I sought the strain along [110] under uniaxial stress at which the transverse strain of BeSe (zinc blende) reaches 0.402 % within 0.040 %, using LDA calculations in GPAW. Calculations can be carried out only at the following settings: -2, -1, +1 and +2 %.

My first run used +2 % and gave a value of -0.435 %.

The value obtained so far was too low. Since a crystal that is stretched in one direction usually shrinks across it, I chose +1 % as the next setting, which gave -0.216 %.

The last two runs, joined by a straight line, point to about -1.8 %. At -2 %, the closest available setting, I obtained 0.426 %.

This is close enough to 0.402 % to fall within the tolerance, so no further runs were needed.